# Finding a crystal with a given band gap among crystals with the Heusler structure that contain antimony

The target is a band gap of 0.701 eV, within 0.030 eV. The candidates are 8 crystals with the Heusler structure that contain antimony. Each is calculated in turn with PBEsol in SIESTA. The mean nearest-neighbour distances below are taken from earlier calculations, one per candidate.

```
candidate	mean nearest-neighbour distance (Å)
RbLi2Sb	3.185
Li2CuSb	2.708
KNa2Sb	3.332
CsLi2Sb	3.289
NiCu2Sb	2.617
Li2AgSb	2.801
NaLi2Sb	2.940
Li2CdSb	2.901
```

We limit the rule to crystals with the Heusler structure that contain antimony. For these, earlier results show that a larger mean nearest-neighbour distance mostly means a larger band gap. The next candidate is chosen accordingly.

We start with Li2CdSb. The result is 0.000 eV. The result lies below the target. So we move to a larger mean nearest-neighbour distance. CsLi2Sb, with 3.289 Å, gives 0.708 eV. This matches the target of 0.701 eV. The crystal sought is found after two runs.